**Finding the biaxial strain in the (100) plane that gives Ba2VSbO6 (P4/mmm) a chosen volume per atom**

At what biaxial strain in the (100) plane does the volume per atom of Ba2VSbO6 (P4/mmm) reach 13.89 Å³, to within 0.02 Å³? We answer this with calculations using CHGNet 0.3.0 in the chgnet package. The choice is restricted to -3, -2, -1 and 0 %, since these are the only settings at which a run can be made.

Our first calculation is made at 0 %. It gives 14.05 Å³. So far the value is too high. Physics gives a clear hint here: stretching a crystal usually gives it more volume. Following that hint, we move to -2 % and obtain 13.72 Å³.

By a straight-line estimate from the two latest runs, we need about -1.0 %. The closest setting is -1 %, which gives 13.88 Å³. This result lies within the tolerance, which completes the search.